The mean nearest-neighbour distance of 13 crystals of space group P2_1/m is calculated one by one with PBE in SIESTA until one comes to 2.25 Å within 0.02 Å. For every candidate the mean atomic mass is available beforehand:

```
candidate  mean atomic mass (u)
NiPdSi2                      55
Ni4Si3Ge                     49
ZrTiO4                       34
ZrTiSe4                      76
Pt2SiGe                     123
Pd2SiGe                      78
CuPd2Sn                      99
Sc3InN4                      38
NiPtGe2                     100
Ir2SiGe                     121
CuAg2Sn                      99
Ni2SiGe                      55
CoNiSiGe                     55
```

The candidates are crystals of space group P2_1/m. Earlier results for crystals of space group P2_1/m indicate that a higher mean atomic mass mostly comes with a larger mean nearest-neighbour distance, and this guides which candidate is tried.

First candidate: Ir2SiGe, giving 2.45 Å. Too high: the search moves to a lower mean atomic mass, choosing CuPd2Sn (99 u). The result is 2.72 Å. The result for CuPd2Sn moved away from the target, against the rule of thumb, so the mean atomic mass is not all that counts. The search continues. The next candidate, ZrTiO4, has a lower mean atomic mass of 34 u and gives 1.98 Å. The result falls short of the target. Next is ZrTiSe4, whose mean atomic mass is higher at 76 u, and it gives 2.65 Å. The last two results, joined by a straight line, point to a mean atomic mass of about 51 u. Of the remaining crystals, Ni4Si3Ge (49 u) is nearest, with 2.31 Å. Linear estimate: a mean atomic mass of about 44 u. The nearest remaining candidate, Sc3InN4 (38 u), gives 2.25 Å. This crystal is the one that was looked for. No further candidates are checked.